Which of these 11 crystals of space group R32 that contain nitrogen has a density of 8.2 g/cm³, within 0.2 g/cm³? We find out by calculating one candidate after another with r2SCAN in the unnamed plane-wave code.

The mean atomic mass is known for all candidates. Here it is:

| candidate | mean atomic mass (u) |
|---|---|
| Ta2NbN3 | 82.80 |
| Ta3C2N | 96.81 |
| VMo2N3 | 47.48 |
| TaMo2N3 | 69.15 |
| TaNb2N3 | 68.13 |
| Ta2VN3 | 75.81 |
| Ta3CN2 | 97.15 |
| VW2N3 | 76.77 |
| TaW2N3 | 98.44 |
| Ta2WN3 | 97.96 |
| TaV2N3 | 54.14 |

In earlier results for crystals of space group R32 that contain nitrogen, mean atomic mass and density mostly rise together: a higher mean atomic mass, a higher density. That tells us where to look.

First candidate: TaW2N3. Its density comes out at 15.8 g/cm³. Since that is too high, we pick a crystal with a lower mean atomic mass, namely VMo2N3 at 47.48 u. It gives 8.2 g/cm³. That matches the target of 8.2 g/cm³, so this crystal is the one, found after two runs.